We want to find the biaxial strain in the (001) plane at which FeCo2Pd (I4/mmm) has a strain normal to the plane of -1.384 %, give or take 0.300 %. To get there we run r2SCAN calculations in VASP 6.6.1. The list of possible settings is short: -2.4, -1.2, +1.2 and +2.4 %. Nothing outside that list can be run.

The first run is at +2.4 %, and it gives -3.057 %. Here the physics tells us where to go: a crystal that is stretched in a plane usually gets thinner across it. Our value is too low, so we step to +1.2 % and get -1.474 %. That falls within the tolerance, so we are done.